Search among crystals that contain scandium for a target phonon-limited hole mobility at 300 K

The task is to find which of 11 crystals that contain scandium has a phonon-limited hole mobility at 300 K of 354.97 cm²/(V s), within 20.00 cm²/(V s). The phonon-limited hole mobility at 300 K is calculated for one candidate at a time, with r2SCAN in VASP 6.6.1. The mobility also draws on other calculations: HSE06 bands from VASP, and GGA electron–phonon couplings from Quantum ESPRESSO. For each candidate, the effective hole mass is already known from previous calculations. The table collects these values.

| candidate | hole mass (mₑ) |
|---|---|
| ScAlN2 (C2/m) | 0.434 |
| YSc2InN4 (P2/m) | 0.437 |
| ScPdP (half-Heusler) | 0.216 |
| ScPdAs (half-Heusler) | 0.192 |
| ScAuS2 (R-3m) | 0.421 |
| ScPdSb (half-Heusler) | 0.266 |
| Sc2AlInN4 (Cm) | 0.571 |
| ScN (P6_3/mmc) | 0.351 |
| Sc3InN4 (Cmmm) | 0.439 |
| YSc2InN4 (P4mm) | 0.415 |
| YSc2InN4 (Cm) | 0.663 |

Within crystals that contain scandium, the phonon-limited hole mobility at 300 K is mostly lower where the effective hole mass is larger. This rule from earlier results directs the search.

1. A first calculation for YSc2InN4 (P4mm) yields a phonon-limited hole mobility at 300 K of 119.40 cm²/(V s).
2. The value is below the target. The next candidate should have a smaller effective hole mass. ScPdSb has 0.266 mₑ, and it gives 610.70 cm²/(V s).
3. A linear estimate gives about 0.344 mₑ for the effective hole mass. Among the remaining crystals, ScN at 0.351 mₑ is nearest. It gives 344.31 cm²/(V s).

The tolerance is met. The search ends after three runs.